Among 15 crystals that contain tin, one with a maximum zone-centre phonon frequency without LO shift of 787.5 cm⁻¹, within 30.0 cm⁻¹, was sought. Candidates were calculated one after another with PBE, using CP2K. The mean nearest-neighbour distance of each candidate, known from earlier calculations, was as follows.

| candidate | structure | mean nearest-neighbour distance (Å) |
|---|---|---|
| GeSnS4 | Cmmm | 2.4717 |
| GeSnO4 | Cmmm | 1.9647 |
| GeSnSe4 | Cmmm | 2.6425 |
| HfSnO4 | Cmmm | 2.0886 |
| TiSnSe4 | I-4m2 | 2.5796 |
| CoNi3Sn4 | R3 | 2.6709 |
| SnPb3 | R3m | 2.9966 |
| Au2SnBi | P-6m2 | 2.8828 |
| GeSnO4 | P2_1/c | 1.9575 |
| SnC | R-3m | 1.8992 |
| PbSnS2 | Pmm2 | 2.8690 |
| Sr4Sn3 | I-43d | 3.4330 |
| Sn2PbSe3 | P-3m1 | 3.0553 |
| SiGe4Sn | P3m1 | 2.4982 |
| SnSiO4 | Cmmm | 1.8569 |

The search was guided by a trend seen earlier for crystals that contain tin: where the mean nearest-neighbour distance was larger, the maximum zone-centre phonon frequency without LO shift was mostly lower. The calculation for GeSnS4, the starting candidate, gave 344.1 cm⁻¹. A candidate with a smaller mean nearest-neighbour distance was needed because the result was too low. SnSiO4, with 1.8569 Å, gave 788.6 cm⁻¹. The crystal therefore met the requirement, and the search stopped here.